Finding a given surface energy among films with (11-20) faces

Search among 13 films with (11-20) faces for a surface energy of 0.41 J/m² (tolerance 0.10 J/m²). Each candidate run separately, MACE-MPA-0 in MACE.

Candidates with their mean nearest-neighbour distance, as calculated before:

| candidate | crystal structure | film | mean nearest-neighbour distance (Å) |
|---|---|---|---|
| CaZn2SbAs(11-20) | P3m1 | 4.3 Å | 2.64 |
| MgReN2(11-20) | P6_3/mmc | 5.8 Å | 2.03 |
| MgTe(11-20) | wurtzite | 11.4 Å | 2.77 |
| BaSrO2(11-20) | P-6m2 | 9.1 Å | 2.51 |
| Ga2PN(11-20) | P3m1 | 3.6 Å | 1.96 |
| ZrHfC2(11-20) | P-6m2 | 10.0 Å | 2.25 |
| CoW(11-20) | WC type | 8.1 Å | 2.45 |
| Nb4C3(11-20) | R3m | 6.2 Å | 2.10 |
| InBiO3(11-20) | R3c | 8.8 Å | 2.16 |
| HfTaSi2(11-20) | R-3m | 3.7 Å | 2.54 |
| CdHg2Te2Se(11-20) | P3m1 | 6.9 Å | 2.74 |
| ScInCu2O4(11-20) | P-3m1 | 6.6 Å | 1.90 |
| Na3BrCl2(11-20) | P-6m2 | 4.0 Å | 2.66 |

Guide for the search: in earlier results for films with (11-20) faces, surface energy mostly falls as mean nearest-neighbour distance rises, a larger mean nearest-neighbour distance going with a lower surface energy. Run 1, HfTaSi2(11-20): surface energy 1.65 J/m². Above target. The next candidate, MgTe(11-20), has a larger mean nearest-neighbour distance of 2.77 Å and returns 0.29 J/m². Linear estimate: mean nearest-neighbour distance about 2.75 Å. Closest remaining candidate CdHg2Te2Se(11-20) (2.74 Å): 0.13 J/m². Away from the target with CdHg2Te2Se(11-20), contrary to what mean nearest-neighbour distance suggested. Continuing the search. To bring the result up, Na3BrCl2(11-20) is calculated next, with a smaller mean nearest-neighbour distance of 2.66 Å. It gives 0.16 J/m². This is too low, so the next candidate has a smaller mean nearest-neighbour distance: CaZn2SbAs(11-20), with 2.64 Å. It gives 0.48 J/m². Accepted as the crystal looked for. Total: five runs.